# Finding the biaxial strain in the (010) plane at which AlGa6InN8 (Pm) reaches a target band gap

For AlGa6InN8 (Pm), the aim is to find the biaxial strain in the (010) plane at which the band gap comes to 1.487 eV, within 0.020 eV, using LDA calculations in CP2K. Relaxed structures were taken from a prior step with PBEsol. Within this work, runs are possible at -1, -0.5, 0, +0.5 and +1 % and at no other settings.

The first run, at -1 %, gives 1.646 eV. A value that is too high at an end of the range leaves just one direction to go. So the search moves to -0.5 %. This run gives 1.571 eV. Linear estimation from the last two runs gives about +0.06 %. Of the available settings, 0 % lies nearest, and it yields 1.494 eV. With this value inside the tolerance, the search is complete after three runs.